### Searching crystals of three elements for a given band gap

Which of 13 crystals of three elements has a band gap of 1.5 eV, within 0.1 eV? To answer this, the candidates are calculated one at a time with RPBE+D3 in GPAW. Before these calculations, the structures were relaxed with PBE. The candidates and their known values of mean atomic mass are shown below.

```
candidate  structure  mean atomic mass (u)
Na2InSn     P6_3/mmc                    70
Li2AgF3     P6_3/mcm                    30
AlIn5Sb6        P3m1                   111
In2AsP            Cm                    84
AlGa3O6           Cm                    33
Si4GeC5           Cm                    25
Ga2AsP            Cm                    61
Li2AgF3        P-3m1                    30
InCuO2      P6_3/mmc                    53
Al2AsP            Cm                    40
LuAlO3        I4/mcm                    50
Al3InO6           R3                    29
Zn3CdO4         P3m1                    47
```

Earlier results for crystals of three elements show that those with a higher mean atomic mass mostly have a smaller band gap. This guides the choice. The first calculation is for Zn3CdO4. Its band gap is 0.3 eV. This lies below the target. A crystal with a lower mean atomic mass is tried next: Al3InO6, at 29 u. The result is 3.6 eV. On a straight line through the last two points, the target lies at a mean atomic mass of about 40 u. Al2AsP, with 40 u, is nearest among those left. Its result is 1.5 eV. This crystal is the one sought. The search took three runs.